At which biaxial strain in the (100) plane does Cu3Ag3Sn2 (Pm) reach a strain normal to the plane of -3.02 %, within 0.30 %? We settle this with PBE calculations done in VASP. We can run the calculation at -2, -1, +1 and +2 %, but not at settings between these values.

The search begins at +1 %, with a result of -1.52 %.

Our current value was too high. Physics helps here: a crystal that is stretched in a plane usually gets thinner across it. That fixes the side of the next setting, +2 %, and the run there gave -2.83 %. The value is within the tolerance, and we stopped the search at this point, after two runs in total.